Exercise: setting the volume per atom of Ba2TaBiO6 (C2/m) by changing the biaxial strain in the (010) plane

In this exercise, we look for the biaxial strain in the (010) plane at which Ba2TaBiO6 (C2/m) has a volume per atom of 16.704 Å³, to within 0.060 Å³. The calculations use MACE-MPA-0 in MACE. Keep in mind that runs exist for -3, -1.5, 0, +1.5 and +3 % only.

Our first run is at +1.5 %. The result is 16.590 Å³.

At this point the result is too low, and stretching a crystal usually gives it more volume. The search therefore continues with +3 %, which yields 16.878 Å³. The target of 16.704 Å³ sits between the results for +1.5 % and +3 %, but no setting lies between these two, and neither result is within the tolerance. The closest is +1.5 %, with 16.590 Å³. A straight line through both results hits the target at about +2.1 %.